The task is to find the share of C replaced by N at which TiC (rock salt) has a density of states near the Fermi level of 0.352 states/eV per atom, to within 0.010 states/eV per atom, using calculations with PBEsol in Quantum ESPRESSO 7.5. You are limited to the settings 0, 25, 50, 75 and 100 %, and no runs can be made at values in between.

A first run at 25 % gives a value of 0.230 states/eV per atom. This is too low, and from a single run we cannot tell which way to go, so we make a second run at 50 %. It gives 0.302 states/eV per atom.

A straight line through the last two runs reaches the target at about 67 %. The nearest available setting is 75 %, and it gives 0.354 states/eV per atom. Since the value now falls within the tolerance, no further runs are needed, and the search finishes after three runs.

The table below lists every run described above, in the order in which it was carried out.

<table>
<tr><th>share replaced (%)</th><th>DOS within 0.4 eV of the Fermi level (states/eV per atom)</th></tr>
<tr><td>25</td><td>0.230</td></tr>
<tr><td>50</td><td>0.302</td></tr>
<tr><td>75</td><td>0.354</td></tr>
</table>